The search covers 11 films with (010) faces. Goal: a net spin moment per atom of 0.5 μB, within 0.1 μB. Each candidate is run separately with WC in SIESTA. Before these calculations, all structures had been relaxed with PBE.

For each candidate, earlier calculations have already given the density of states near the Fermi level:

| candidate | crystal structure | film | DOS within 0.2 eV of the Fermi level (states/eV per atom) |
|---|---|---|---|
| TiCrO4(010) | Cmmm | 9.7 Å | 0.30 |
| Fe3Pd(010) | Cmmm | 4.2 Å | 0.85 |
| CoNi3Pd2(010) | Amm2 | 3.7 Å | 1.57 |
| FeNiB2(010) | Amm2 | 8.7 Å | 0.52 |
| Mn2Fe3B5(010) | – | 7 Å, Mn at the surface | 0.71 |
| TiRuO4(010) | Cmmm | 13.3 Å | 0.59 |
| FeCo2Pt3(010) | C2/m | 3.8 Å | 1.23 |
| FeB(010) | – | 7 Å, Fe at the surface | 0.96 |
| MnCoP(010) | Pnma | 6.9 Å | 0.67 |
| VWO4(010) | Cmmm | 3.4 Å | 0.70 |
| Fe3Co2B5(010) | – | 7 Å, Co at the surface | 0.84 |

Among films with (010) faces, those with a higher density of states near the Fermi level mostly have a larger net spin moment per atom, according to earlier results. The choice follows that.

Mn2Fe3B5(010) comes first, with a net spin moment per atom of 0.8 μB. The last result is above the target, so the search moves to a lower density of states near the Fermi level. FeNiB2(010), with 0.52 states/eV per atom, gives 0.3 μB. Joining the last two results by a straight line points to a density of states near the Fermi level of roughly 0.60 states/eV per atom. TiRuO4(010) lies nearest with 0.59 states/eV per atom and yields 0.2 μB. The rule of thumb fails for TiRuO4(010), whose result drifted from the target. More than density of states near the Fermi level is at work. To bring the value up, the next candidate has a higher density of states near the Fermi level: VWO4(010) (0.70 states/eV per atom). It returns 0.4 μB. That matches 0.5 μB within the tolerance, so this is the crystal.